Among 10 films with (100) faces that contain phosphorus, one is sought whose ionisation energy lies within 0.050 eV of 5.304 eV. The ionisation energy is obtained candidate by candidate from PBEsol calculations in VASP. The table below lists the band gap for each candidate, taken from earlier calculations.

```json
[
  {"candidate": "Zr4P4C(100)", "crystal structure": "I4/mmm", "film": "4.6 Å", "band gap (eV)": 0.5},
  {"candidate": "Al3AsP2(100)", "crystal structure": "Imm2", "film": "7.8 Å", "band gap (eV)": 1.2},
  {"candidate": "Al5As2P3(100)", "crystal structure": "Imm2", "film": "5.9 Å", "band gap (eV)": 0.3},
  {"candidate": "In2PBr(100)", "crystal structure": "Pmn2_1", "film": "4.1 Å", "band gap (eV)": 0.8},
  {"candidate": "Al2Ga2In2As3P3(100)", "crystal structure": "–", "film": "8 Å, P at the surface", "band gap (eV)": 1.0},
  {"candidate": "Ga3AsP2(100)", "crystal structure": "Cmc2_1", "film": "11.6 Å", "band gap (eV)": 1.3},
  {"candidate": "Al3Sb2P(100)", "crystal structure": "Imm2", "film": "8.4 Å", "band gap (eV)": 0.9},
  {"candidate": "In3SbAsP(100)", "crystal structure": "Imm2", "film": "10.9 Å", "band gap (eV)": 0.5},
  {"candidate": "In5Bi2P3(100)", "crystal structure": "I-4m2", "film": "4.4 Å", "band gap (eV)": 0.6},
  {"candidate": "AlInAsP(100)", "crystal structure": "Pmn2_1", "film": "4.1 Å", "band gap (eV)": 1.8}
]
```

Within films with (100) faces that contain phosphorus, earlier work shows that a higher ionisation energy is mostly found together with a larger band gap, and candidates are chosen accordingly. The search begins with Zr4P4C(100), which gives 4.303 eV. The result falls short of the target. The next candidate is therefore Ga3AsP2(100), whose band gap is larger at 1.3 eV, and it yields 5.271 eV. That result is within the tolerance, and this crystal is therefore the one sought.